The aim was to find the share of Te replaced by P at which the volume per atom of AuTe2I (Pmma) reached 28.24 Å³, within 0.30 Å³. Each run was an optB88-vdW calculation in SIESTA 5.4.2. Runs were possible only at 0, 25, 50, 75 and 100 %.

The first run, at 100 %, gave 24.84 Å³.

Starting from an extreme setting gave a value that was too low. With every remaining setting on one side, 50 % was tried next, and the result was 28.31 Å³.

Since this lay within the tolerance, the search was complete.

Exactly 28.24 Å³ would have been reached at about 51.0 %, interpolating between the runs.